Crystals of four elements: selection of a crystal with a given Young's modulus

The aim is to identify which of 12 crystals of four elements has a Young's modulus of 59.5 GPa, within 7.0 GPa. The Young's modulus is calculated for one candidate at a time with SevenNet-0 in SevenNet 0.13.0.

Values of volume per atom from earlier calculations are given for all candidates in the following table.

```
candidate,structure,volume per atom (Å³)
Mg2SiGeN4,Pc,11.4
InAuPdSn,P3m1,22.0
MgGa2Te2Se2,C2,29.3
TiNbSi2Ge2,C2,15.5
NaLi3Ta4O12,R32,11.3
Hf2TiSi3C6,P31m,12.4
Na2ZnSnO4,C2/m,11.9
Mg4SiGeO8,I-4,12.1
TiAl2Co2Ni,P-4m2,15.1
CaTi2PbO6,Pmm2,13.7
Mg3CdH6F2,Amm2,11.4
GaInBAs3,P3m1,21.8
```

In earlier results for crystals of four elements, the volume per atom and the Young's modulus mostly move in opposite directions: a larger volume per atom goes with a lower Young's modulus. This trend is used in selecting the next candidate. Mg2SiGeN4 was calculated first and yielded 212.0 GPa. To bring the value down, the search moved to a larger volume per atom: InAuPdSn, with 22.0 Å³, gave 32.6 GPa. Joining the last two results by a straight line, the target corresponds to a volume per atom of approximately 20.4 Å³. The calculation for GaInBAs3, the nearest remaining candidate at 21.8 Å³, gave 58.7 GPa. This is within the tolerance of the target, so this crystal is the one sought, and the search was ended after three runs.